Among 10 crystals that contain scandium, one with a band gap of 1.353 eV, within 0.200 eV, is sought. Candidates are calculated one at a time with r2SCAN in VASP.

Earlier calculations supply the following values of formation energy:

```
candidate            formation energy (eV/atom)
Y2ScAlInN5 (Imm2)                       −1.3668
LaSc2AlO6 (R3)                          −3.6807
ScAl2InN4 (P4mm)                        −1.1305
ScGaGe (P6_3/mmc)                       −0.4220
Sc3Al2GaN6 (Pmm2)                       −1.5377
YSc5N6 (P2/m)                           −2.1487
ScAl4InN6 (C2/m)                        −1.2109
Mg3ScAl3In2O12 (Cm)                     −2.9444
Y3ScO6 (R-3)                            −3.9328
ScS (rock salt)                         −2.1154
```

Among crystals that contain scandium, a higher formation energy mostly goes with lower values of band gap, according to earlier results. The search uses this. For Mg3ScAl3In2O12, the first candidate, the band gap is 3.755 eV. This is above the target. A candidate with a higher formation energy should help, and Sc3Al2GaN6 has one, at −1.5377 eV/atom. Its result is 1.338 eV. This is the crystal that was looked for, and the search ends.